# Memo: which of the crystals that contain sodium meets the wanted Young's modulus

Out of 8 crystals that contain sodium, I want one whose Young's modulus comes to 41.02 GPa within 2.00 GPa. The calculations use PBEsol in the unnamed plane-wave code, and I do them for one candidate at a time.

I collected the volume per atom of the candidates from earlier calculations in the following table.

| candidate | structure | volume per atom (Å³) |
|---|---|---|
| NaLi2C3 | Imm2 | 14.280 |
| NaInS2 | I-42d | 26.176 |
| NaInS2 | R-3m | 20.731 |
| Na3Y3Se2S4 | P-1 | 23.034 |
| Na4Mg4Sb3P | Cm | 29.712 |
| Na2Ag2TeSe | P4mm | 23.001 |
| CsNa3S2 | C2/m | 28.369 |
| Na2LiLu3Rh3Sb3 | Imm2 | 18.048 |

Earlier results for crystals that contain sodium show that those with a larger volume per atom mostly have a lower Young's modulus. This relation guides the choice among the candidates.

The first candidate is NaInS2 (I-42d), with a Young's modulus of 24.00 GPa. The value lies below the target, which points to a smaller volume per atom. The next candidate is Na2Ag2TeSe, with 23.001 Å³, and it yields 40.05 GPa. The result meets the target value 41.02 GPa, so this is the crystal I was looking for.